# Screening crystals that contain gallium by formation energy

Question: which of these 11 crystals that contain gallium reaches a formation energy of -0.45 eV/atom, within 0.04 eV/atom? We answer it with r2SCAN in VASP, one candidate per run.

The table below lists the known mean atomic mass of each candidate.

| candidate | structure | mean atomic mass (u) |
|---|---|---|
| Ga6AsN5 | Cm | 47 |
| GaBi | CsCl type | 139 |
| GaAg | CsCl type | 89 |
| AlGa2AsP2 | I-4m2 | 51 |
| AlGaRh2 | P-3m1 | 76 |
| Ga3In2SbAs4 | I-4m2 | 86 |
| Ga3SbAs2P2 | Cm | 68 |
| NaGa2 | I4/mmm | 54 |
| Ga2Te3 | Cc | 104 |
| Ga2AsP | Pm | 61 |
| Sc3Ga2InN6 | C2 | 39 |

Among crystals that contain gallium, the formation energy is mostly higher where the mean atomic mass is higher. This is known from earlier results. We choose candidates with it in mind. First we calculate NaGa2. Its formation energy is -0.06 eV/atom. The result is too high, so we go to a lower mean atomic mass. The next candidate is Sc3Ga2InN6 (mean atomic mass 39 u). We get -1.10 eV/atom. From the last two points, a straight line suggests a mean atomic mass near 48 u. We take Ga6AsN5, which has 47 u. The result is -0.43 eV/atom. This is the crystal we were looking for.